The target is a band gap of 1.3 eV within 0.1 eV. Candidates are 8 crystals of space group Pmc2_1, calculated successively with PBE+D3(BJ) in GPAW 26.7.0.

Each candidate's mean nearest-neighbour distance, taken from earlier calculations, is listed in the table.

```
candidate  mean nearest-neighbour distance (Å)
LiHO                                    1.3121
W2TeS3                                  2.4576
LiHS                                    1.7176
WMoTeSe3                                2.5579
SO2                                     1.5366
Mo2SeS3                                 2.4187
Sn2SeS3                                 2.6028
W2SeS3                                  2.4268
```

For crystals of space group Pmc2_1, earlier results link a larger mean nearest-neighbour distance mostly to a smaller band gap. This guides the selection.

1. First, Mo2SeS3 is calculated: 0.7 eV.
2. The result falls short of the target. Next is SO2, with a smaller mean nearest-neighbour distance of 1.5366 Å, which yields 4.1 eV.
3. This is too high, so a crystal with a larger mean nearest-neighbour distance follows: LiHS (1.7176 Å), giving 3.4 eV.

The search ends without a match. The results so far and the guiding rule place the wanted mean nearest-neighbour distance between 1.7176 Å and 2.4187 Å, but no untried candidate falls in this interval. The closest result is that of Mo2SeS3, at 0.7 eV.